# Screening crystals of space group Aem2 that contain selenium for a target lattice parameter b

The search covers 12 crystals of space group Aem2 that contain selenium for a lattice parameter b of 8.088 Å ± 0.040 Å. Each candidate is calculated separately with PET-OMat-S in UPET.

Known mean atomic mass for all candidates is listed below.

<table>
<tr><th>candidate</th><th>mean atomic mass (u)</th></tr>
<tr><td>BeCu2SnSe4</td><td>71.3</td></tr>
<tr><td>MgCdSe2</td><td>73.7</td></tr>
<tr><td>CdAg2SnTe2Se2</td><td>107.5</td></tr>
<tr><td>ZrZnCu2Se4</td><td>74.9</td></tr>
<tr><td>GaCuSiSe4</td><td>68.2</td></tr>
<tr><td>CdAg2SnSe4</td><td>95.3</td></tr>
<tr><td>TiZnCu2Se2S2</td><td>57.8</td></tr>
<tr><td>Ag2HgGeTe3Se</td><td>118.8</td></tr>
<tr><td>Zn4TeSe2S</td><td>72.4</td></tr>
<tr><td>Cu2ZnSnSe4</td><td>78.4</td></tr>
<tr><td>In2CuAgSe4</td><td>89.6</td></tr>
<tr><td>CuAgHgGeSe4</td><td>95.1</td></tr>
</table>

The choice is guided by earlier results for crystals of space group Aem2 that contain selenium: where the mean atomic mass is higher, the lattice parameter b is mostly larger as well.

The search starts with Cu2ZnSnSe4: lattice parameter b is 8.154 Å.

The result is above target. Next is MgCdSe2, with a lower mean atomic mass of 73.7 u, giving 8.626 Å.

The rule of thumb fails for MgCdSe2: its result is further from the target. Factors besides mean atomic mass play a part. To bring the value down, TiZnCu2Se2S2 (mean atomic mass 57.8 u, so lower) is tried: 7.910 Å.

A straight line through the last two results puts the target at a mean atomic mass of about 61.8 u. Closest among those left is GaCuSiSe4 (68.2 u), which gives 8.067 Å.

The target is met within the tolerance, and this crystal ends the search.